## Searching crystals that contain iodine for a target density

Which of 10 crystals that contain iodine has a density of 4.7 g/cm³, within 0.1 g/cm³? We calculated the density for one candidate at a time with r2SCAN+D4 in VASP.

The candidates with their known mean atomic mass:

\begin{tabular}{lrr}
\hline
candidate & structure & mean atomic mass (u) \\
\hline
K4ICl3 & Pm-3m & 48.71 \\
BiI & C2/m & 167.94 \\
K2IBr & P4/mmm & 71.25 \\
CaCdI4 & P2/m & 110.01 \\
BeI2 & Ibam & 87.60 \\
KI & rock salt & 83.00 \\
NaI & rock salt & 74.95 \\
ZnCdI2Br2 & Pmm2 & 98.57 \\
MgI2 & CdI2 type & 92.70 \\
Au2ICl & P4mm & 139.07 \\
\hline
\end{tabular}

Going by earlier results for crystals that contain iodine, candidates with a higher mean atomic mass should mostly have a higher density, so the choice is made on that basis.

Starting with NaI, we obtain 3.8 g/cm³.

That is too low, so next is a crystal with a higher mean atomic mass: MgI2, at 92.70 u. It gives 4.4 g/cm³.

A linear estimate from the last two points suggests a mean atomic mass near 101.57 u. The closest remaining candidate is ZnCdI2Br2, at 98.57 u, giving 4.7 g/cm³.

So this is the one, and the search is complete after three runs.